Runs with PBEsol in VASP determine at which strain along [11-20] under uniaxial stress the volume per atom of Ga2InN3 (P6_3mc) comes to 12.87 Å³, within 0.01 Å³. Calculations can be run at 0, +1, +2 and +3 % only.

The first run, at 0 %, gives 12.70 Å³. So far the result is too low, and because stretching a crystal usually gives it more volume, the search moves to +1 %: 12.76 Å³. By a straight line through the last two runs, the target lies near +2.8 %. At +3 %, the nearest available setting, the result is 12.87 Å³. This meets the target within the tolerance. The search ends after three runs.